Among 12 crystals of space group I-42d, I looked for one with an effective electron mass of 0.374 mₑ (within 0.010 mₑ), calculating candidates one by one with LDA in SIESTA. From earlier calculations, the minimum direct gap is already available for all candidates:

| candidate | minimum direct gap (eV) |
|---|---|
| AlAuTe2 | 0.4 |
| AlAuS2 | 1.0 |
| NaAlS2 | 3.6 |
| LiAlS2 | 3.2 |
| AgGaS2 | 1.1 |
| ScCuSe2 | 1.4 |
| RbInS2 | 1.8 |
| Al2CO | 2.2 |
| NaAlTe2 | 2.2 |
| MgZnO2 | 2.2 |
| MgSiN2 | 3.6 |
| CdSiAs2 | 0.7 |

Among crystals of space group I-42d, a larger minimum direct gap has generally gone together with a larger effective electron mass in earlier results. The selection here is guided accordingly.

For the first candidate, MgSiN2, the effective electron mass comes out as 0.417 mₑ. That is too high, so the next candidate should have a smaller minimum direct gap: LiAlS2, at 3.2 eV. It gave 0.407 mₑ. Draw a straight line through the last two points. It reaches the target at a minimum direct gap of roughly 1.9 eV. RbInS2, at 1.8 eV, is the closest match left. It gives 0.291 mₑ. Since the result is below the target, I chose a crystal with a larger minimum direct gap, namely Al2CO (2.2 eV), which gave 0.368 mₑ. This is the crystal in question, and the search ends after four runs.